# Crystals that contain nickel screened by transverse speed of sound

EAM calculations in LAMMPS 22 Jul 2025, done one candidate at a time, are used to find which of 10 crystals that contain nickel has a transverse speed of sound within 0.030 km/s of 2.401 km/s. We already have the mean atomic mass for each crystal, as follows.

```
candidate           mean atomic mass (u)
FeNi2Pd (P4/mmm)                      70
Fe2CoNi5 (Pmmm)                       58
CoNi2Pt12 (I4/m)                     168
TiFeNi3Pt3 (P-4m2)                   108
Fe2NiPt (R3m)                         91
FeCo2Ni4Pd (P-4m2)                    64
FeCoNiPt (Pm)                         92
Fe2NiPt (I4/mmm)                      91
Co2Ni2Ag (R-3m)                       69
CoNiPt2 (I-4m2)                      127
```

For crystals that contain nickel, earlier results suggest that the transverse speed of sound is mostly lower where the mean atomic mass is higher. We use this as a guide.

We start with Fe2NiPt (I4/mmm), which gives 1.873 km/s. Since the result is below the target, the next candidate should have a lower mean atomic mass. We choose Fe2CoNi5 (58 u), which gives 2.777 km/s. From a straight line through the two most recent results, the target corresponds to a mean atomic mass of about 72 u. The closest remaining crystal is FeNi2Pd (70 u), with a result of 2.349 km/s. A linear estimate from the last two results places the target near a mean atomic mass of 69 u. The nearest remaining candidate is Co2Ni2Ag (69 u), which yields 2.417 km/s. This matches the target of 2.401 km/s within the tolerance, so this crystal is the one we were looking for, found after four runs.